Question: at which thickness of a film with (10-10) faces does the mean nearest-neighbour distance of Y (hcp) reach 3.500 Å, within 0.002 Å? Answered by calculations with r2SCAN+rVV10 in the unnamed plane-wave code. Only the following settings are open for runs: 9.3, 12.5, 15.6 and 18.7 Å.

Starting at 12.5 Å, the result is 3.487 Å. Result too low, direction unknown from one point. Run at 18.7 Å gives 3.507 Å. Since the target falls between the results at 12.5 Å and 18.7 Å, the next run is at 15.6 Å. It gives 3.501 Å. The target was 3.500 Å, and this result is within tolerance. Done.